In this example we wanted to know at which biaxial strain in the (001) plane the volume per atom of SrPtGe3 (I4mm) reached 20.890 Å³, within 0.050 Å³. We answered this with rev-vdW-DF2 calculations in CP2K. We could only run calculations at -4.5, -3, -1.5 and 0 %, so we limited the search to these settings.

At 0 %, the first calculation gave 21.519 Å³.

We were too high at this stage. Since stretching a crystal usually gives it more volume, we moved to −1.5 %, on the side that should correct this. That run gave 21.202 Å³.

A linear estimate from the last two runs put the target near −3.0 %. We used −3 %, the closest setting we could take, and obtained 20.899 Å³.

The value lay within the tolerance, and the search was complete after three runs.